Searching crystals of space group I-42d for a crystal with a wanted band gap

Using GPAW with HSE06@PBE, we calculate the band gap of 9 crystals of space group I-42d, one at a time, until one reaches 4.0 eV within 0.1 eV. We used structures previously relaxed at the PBEsol level. The mean atomic mass is already known for each candidate and is listed below.

```
candidate  mean atomic mass (u)
SiC2N4                       15
BeGeP2                       36
AgPN2                        42
ZnSnP2                       62
ZnSiP2                       39
InAgS2                       72
NaInS2                       50
B2PN                         17
ZnGeP2                       50
```

Since earlier results for crystals of space group I-42d mostly pair a higher mean atomic mass with a smaller band gap, we choose candidates accordingly.

The first result, for NaInS2, is 3.0 eV.

Since the value falls short, we try BeGeP2, whose mean atomic mass is lower at 36 u. It gives 1.5 eV.

For BeGeP2, the value went the wrong way despite its mean atomic mass, which shows that other factors matter too. The search goes on. Since the value falls short, we try SiC2N4, whose mean atomic mass is lower at 15 u. It gives 4.1 eV.

This crystal fits the search, and no further candidates need to be checked.